The band gap of Ga8As7P (P3m1) was calculated with CP2K at the PBE+D3 level for several values of the biaxial strain in the (0001) plane, until a value of 0.641 eV was reached within 0.001 eV. The crystal structures had been relaxed beforehand with PBEsol. Only the settings -2.4, -1.6, -0.8 and 0 % could be sampled in the calculations.

A value of 0.554 eV resulted from the initial run at 0 %. The first run was performed at an end of the range of settings and fell short of the target. The remaining candidates therefore lay on one side only, and the calculation was repeated with −1.6 %, giving 0.637 eV. The result moved toward the target without reaching it. A run at −2.4 %, further in the same direction, gave 0.643 eV. No setting was found that meets the tolerance. The results for −2.4 % and −1.6 %, two neighbouring settings, lie on either side of 0.641 eV. With 0.643 eV, −2.4 % comes closest. Interpolating linearly between the two results gives an estimate of about −2.13 %.